The aim is the strain along [001] under uniaxial stress at which Si2GeO6 (C222) has a minimum direct gap of 4.597 eV (tolerance 0.009 eV). Runs were done with PBEsol in Quantum ESPRESSO. The setting can only take the values 0, +1, +2 and +3 %.

A first run at 0 % yields 4.653 eV. Too high at the extreme setting means the remaining settings are all on one side. The next run uses +1 % and returns 4.613 eV. The change was in the right direction but too small. A run at +3 % gives 4.516 eV. Between +1 % and +3 % the value crosses the target, so +2 % comes next. It gives 4.567 eV. No setting hits the target. +1 % and +2 % are neighbours and bracket 4.597 eV, but neither result is within the tolerance. The closest is +1 %, at 4.613 eV. Linear interpolation between the two puts the target at about +1.3 %.

All runs described above, in the order they were made:

```
strain (%),minimum direct gap (eV)
0,4.653
1,4.613
3,4.516
2,4.567
```